The aim is to find, among 11 crystals of space group I-4m2, a crystal whose effective electron mass is 1.963 mₑ to within 0.080 mₑ. Candidates are calculated one after another using PBE in Quantum ESPRESSO. The structures used here are those obtained from an earlier relaxation with PBEsol. Values of the band gap, known from earlier calculations, are listed for all candidates below.

```
candidate   band gap (eV)
Ga2InN3              0.75
YScP2O8              4.37
LaTa2AgO7            1.28
ZrHf2SiO8            4.25
ZrHfO4               4.13
Hf2SiSnO8            3.60
Si9Ge                0.52
ZrHfSi2O8            4.85
HfGeO4               3.09
Ga5SbAs2P2           0.50
Ga2InP3              1.22
```

For crystals of space group I-4m2, previous results indicate that the effective electron mass is mostly larger where the band gap is larger. The choice of candidates is guided accordingly.

1. The search starts with ZrHfO4, and the result is 0.664 mₑ.
2. Since the value falls short of the target, the next candidate has a larger band gap. This is ZrHfSi2O8 (4.85 eV), which yields 2.000 mₑ.

With this result inside the tolerance, the crystal is identified and the search stops.